**Finding a given minimum direct gap among crystals of three elements**

The minimum direct gap of 11 crystals of three elements is calculated one by one with LDA (GPAW) until one reaches 3.47 eV within 0.20 eV. Before the runs, all structures had been relaxed with r2SCAN+D3(BJ).

Table of candidates with mean atomic mass, known in advance:

| candidate | structure | mean atomic mass (u) |
|---|---|---|
| BiSbTe3 | P2_1/m | 142.71 |
| H2SeO4 | P2_12_12_1 | 20.71 |
| ScAlCl6 | R3 | 35.58 |
| GaIn5Se6 | Cm | 93.14 |
| MgTiO3 | P4mm | 24.03 |
| BeBrCl | Ima2 | 41.46 |
| SnSeS | P2/m | 76.58 |
| Mo4Se7S | P3m1 | 80.72 |
| TeSeO6 | C2 | 37.82 |
| Mo2Se3S | P2/m | 76.81 |
| SrPbF4 | P4/nmm | 61.80 |

Previous results for crystals of three elements: higher mean atomic mass, mostly smaller minimum direct gap. Used to order the candidates.

1. Began with Mo4Se7S, which gives 0.92 eV.
2. This is too low, so the next candidate has a lower mean atomic mass: MgTiO3, with 24.03 u. It gives 3.11 eV.
3. To bring the result up, H2SeO4 is calculated next, with a lower mean atomic mass of 20.71 u. It gives 3.57 eV.

This crystal fits. No further candidates checked.